# A hunt through crystals of three elements for a given transverse speed of sound

The search covers 11 crystals of three elements. The goal is a transverse speed of sound of 3.30 km/s, within 0.07 km/s. One by one, candidates get a MACE-MPA-0 calculation in MACE. Past calculations have worked out the mean nearest-neighbour distance for each of these crystals. The table below collects them.

```
candidate	structure	mean nearest-neighbour distance (Å)
Al4CuIr	P4/mmm	2.54
Hf2Al3Rh	R-3m	2.72
Nb2CrSi6	C222	2.53
Ta2Nb4C3	C2/m	2.19
ScNiAs	half-Heusler	2.52
Cu2PdSn	P2_1/m	2.64
La2Ag3Pt3	Amm2	2.89
Ti3Si3N8	P-6	1.79
Ru4Si3Ge	R3	2.42
NbCo6Mo	P4/mmm	2.55
FeNi2Pt	Cmmm	2.60
```

The choice follows a trend seen in earlier results for crystals of three elements. In these crystals, the transverse speed of sound mostly falls as the mean nearest-neighbour distance rises. A larger mean nearest-neighbour distance usually means a lower transverse speed of sound.

First up is Nb2CrSi6, with a transverse speed of sound of 5.15 km/s. To bring the value down, we need a larger mean nearest-neighbour distance. Hf2Al3Rh has 2.72 Å and gives 2.99 km/s. A linear estimate points to a mean nearest-neighbour distance near 2.69 Å. The nearest remaining candidate is Cu2PdSn, with 2.64 Å. Its result is 1.78 km/s. The result for Cu2PdSn moved away from the target, against the rule of thumb. So the mean nearest-neighbour distance is not all that counts. The search goes on. To bring the value up, we need a smaller mean nearest-neighbour distance. NbCo6Mo has 2.55 Å and gives 3.28 km/s. So the search has found its crystal. It took four runs.